# How the strain along [11-20] under uniaxial stress sets the density of MoS2 (P6_3/mmc)

Here we want to know what strain along [11-20] under uniaxial stress brings the density of MoS2 (P6_3/mmc) to 4.928 g/cm³, within a tolerance of 0.004 g/cm³. Each step is a calculation with r2SCAN+D3(BJ) using VASP 6.6.1. For this question, the allowed settings are -1, 0, +1 and +2 %. A run at any other setting is not possible.

The first calculation, at 0 %, gives 4.961 g/cm³. So far the value is too high. Since stretching a crystal usually lowers its density, the next setting should lie on the side this points to, so we try +1 %. It gives 4.931 g/cm³. Here the result matches the target of 4.928 g/cm³ within the tolerance, and the search ends.